We want a crystal with an elastic constant C11 of 177.10 GPa, give or take 10.00 GPa, from a set of 10 crystals of space group R32. Each candidate gets its own PET-OMat-S calculation in UPET. From earlier calculations, we already know the volume per atom of every candidate. The table lists them.

| candidate | volume per atom (Å³) |
|---|---|
| Ag3Au2Bi | 20.0 |
| SnO2 | 26.6 |
| Mg3V2As3 | 17.8 |
| Ru5Mo3 | 14.8 |
| GeO2 | 19.4 |
| Fe3Au3O8 | 13.0 |
| CrFeO3 | 10.4 |
| CrCoO3 | 9.4 |
| SiO2 | 16.4 |
| Ti3Al2W3 | 15.9 |

Among crystals of space group R32, a larger volume per atom has mostly gone with a lower elastic constant C11 in earlier results. That guides the choice here.

We start with SiO2 and get 77.39 GPa.

Since the result is too low, we turn to Fe3Au3O8, which has a smaller volume per atom (13.0 Å³). It gives 172.86 GPa.

That matches 177.10 GPa within the tolerance, so this is our crystal.